Target band gap: a search over crystals of space group P-4m2

We search 11 crystals of space group P-4m2 for a band gap of 1.126 eV, within 0.080 eV. Each candidate is calculated in turn with PBE in Elk 10.4.9. The crystal structures were relaxed beforehand with PBEsol. The mean atomic mass of each candidate is already known. It is listed below.

| candidate | mean atomic mass (u) |
|---|---|
| SiSnC2 | 42.7 |
| Al2SbP | 51.7 |
| Ga2AsP | 61.3 |
| GeSn2C | 80.5 |
| NbInO4 | 45.3 |
| Pb2NCl | 116.0 |
| GaAlP2 | 39.7 |
| Cd2TeSe | 107.8 |
| ZnPbTe2 | 131.9 |
| Zn2SeS | 60.4 |
| GaAlN2 | 31.2 |

Among crystals of space group P-4m2, earlier results link a higher mean atomic mass to a smaller band gap in most cases. We use this to choose.

Pb2NCl is calculated first. The band gap is 0.000 eV. The result falls short of the target. We move to Ga2AsP, with a lower mean atomic mass of 61.3 u, and get 1.117 eV. This crystal is the one that was looked for.